# On locating a prescribed Debye temperature among crystals of space group I-4 that contain selenium

A Debye temperature of 212.68 K, within 4.00 K, is to be found among 12 crystals of space group I-4 that contain selenium. Calculations with PET-OMAD-S in UPET are carried out for one candidate at a time.

The table below lists the known mean atomic mass of each candidate.

\begin{tabular}{lr}
\hline
candidate & mean atomic mass (u) \\
\hline
In2HgSe4 & 107 \\
AlInHgSe4 & 94 \\
Ga2HgSe4 & 94 \\
Ca2WSeO8 & 39 \\
ZnAlGaSe4 & 68 \\
ZnGa2Se4 & 74 \\
AlAgSiSe4 & 68 \\
AlPSe4 & 62 \\
HgAl2Se4 & 81 \\
AlGaCu2Se4 & 67 \\
ZnAl2Se4 & 62 \\
GaCuSiSe4 & 68 \\
\hline
\end{tabular}

In earlier results for crystals of space group I-4 that contain selenium, the Debye temperature mostly falls as the mean atomic mass rises, a higher mean atomic mass going with a lower Debye temperature. This trend guides the selection. As the first candidate, GaCuSiSe4 is taken. Its Debye temperature comes out as 270.49 K. Since the value exceeds the target, a candidate with a higher mean atomic mass is chosen, namely HgAl2Se4 (81 u). The calculation yields 215.39 K. Since this value lies within the tolerance, the crystal is identified as the one that was sought, two runs having been made in all.